Selecting among crystals that contain tantalum by mean nearest-neighbour distance

The aim here is to find which of 11 crystals that contain tantalum has a mean nearest-neighbour distance of 2.5654 Å within 0.0200 Å, calculating the mean nearest-neighbour distance with PBEsol in GPAW 26.7.0 for one candidate at a time.

Each candidate's mean atomic mass, available before the search, appears in the table below.

```
candidate,structure,mean atomic mass (u)
Ta5NbC6,C2/m,89.1
TaSiSnC,Pmn2_1,84.9
ScTaGe2Te2,P4mm,104.4
TaPbSe2,P-6m2,136.5
TaNbW2Te8,Pm,138.5
TaFeP,Pnma,89.3
Ta2NbRuO8,Cmmm,57.0
TaNbAsP,Pmm2,94.9
TaVSiC,R3m,68.0
TaAl2Pt,I4/mmm,107.5
HfTa3Si2Ge2,Pm,115.3
```

The choice of candidates was guided by a trend seen earlier for crystals that contain tantalum: where the mean atomic mass is higher, the mean nearest-neighbour distance is mostly larger as well.

1. The search begins with TaNbW2Te8, which gives a mean nearest-neighbour distance of 2.7471 Å.
2. Being too high, the result leads to HfTa3Si2Ge2, a candidate with a lower mean atomic mass of 115.3 u. Its calculation gives 2.5518 Å.

The value is close enough to 2.5654 Å to identify this crystal as the one sought, after two runs.